I need the pressure at which AlIn2As2P (Cm) has a minimum direct gap of 0.88 eV, with a tolerance of 0.02 eV. To find it I ran PBEsol calculations in GPAW 26.7.0 at several settings. Structural relaxation was done separately, with LDA, before the calculations reported here. My runs are limited to 0, 1.5, 3 and 4.5 GPa.

At 0 GPa the result is 0.75 eV.

I began at one end of the available settings. The value was too low, so the only settings left to try were on one side, and I continued with 1.5 GPa. It gave 0.87 eV. That is within tolerance, so I stopped there.